## Finding the share of In replaced by Ga that gives InSb (zinc blende) a chosen density

The aim here is to find the share of In replaced by Ga that gives InSb (zinc blende) a density of 5.615 g/cm³, within 0.006 g/cm³. All runs use MACE-MPA-0+D3(BJ), in MACE 0.3.16. Values can be obtained at 0, 25, 50, 75 and 100 %, but not in between.

The first run, at 100 %, gives 5.535 g/cm³. Too low a result at the end of the range leaves only one direction open. The first run gave such a result. The next run therefore uses 50 %. It yields 5.618 g/cm³. With this, the target is reached. Two runs were needed in total.